**Finding the isotropic strain that gives Mg3Sb2 (P-3m1) a chosen shortest interatomic distance**

This search uses r2SCAN in the unnamed plane-wave code to find the isotropic strain at which Mg3Sb2 (P-3m1) reaches a shortest interatomic distance of 2.820 Å within 0.006 Å. The available settings are 0, +0.65, +2.12 and +5.68 %. Any answer therefore has to be one of these values.

A first run at +2.12 % returns 2.869 Å.

The result so far is too high. Since stretching the lattice lengthens the bonds, the next setting should lie on the side that corrects this, so we ran 0 %, which gave 2.820 Å.

The value is within the tolerance, which completes the search after two runs.